A formation energy of 0.1316 eV/atom, within 0.0200 eV/atom, is sought among 9 crystals of space group C2/m that contain tungsten. For this purpose, the candidates are calculated individually with the unnamed code at the PBE level. For each candidate, the mean nearest-neighbour distance has been obtained in earlier calculations. These values are collected in the table below.

| candidate | mean nearest-neighbour distance (Å) |
|---|---|
| HfWO4 | 2.0240 |
| W3Si4Ge2 | 2.6253 |
| Ta2MnCrW2 | 2.6647 |
| W2MoSi6 | 2.6063 |
| NbVW2 | 2.7014 |
| ZrTa2CrW2 | 2.7288 |
| Ti2V2WMo | 2.6940 |
| TiTa2CrW2 | 2.7003 |
| HfTa2CrW2 | 2.7279 |

Earlier results for crystals of space group C2/m that contain tungsten show that those with a larger mean nearest-neighbour distance mostly have a higher formation energy. This was used to guide the choice of candidates.

The first candidate is Ta2MnCrW2, for which a formation energy of -0.0263 eV/atom is obtained.

With the result below the target, NbVW2 is selected next for its larger mean nearest-neighbour distance of 2.7014 Å. This yields -0.0407 eV/atom.

The result for NbVW2 departs from the target despite the rule of thumb. Since the mean nearest-neighbour distance is evidently not all that matters, the search is continued with the remaining candidates. A crystal with a larger mean nearest-neighbour distance is required because the result lies below the target. ZrTa2CrW2, with a mean nearest-neighbour distance of 2.7288 Å, is calculated next and gives 0.1442 eV/atom.

As this value lies within the tolerance of the target, the search among the crystals was concluded with this candidate.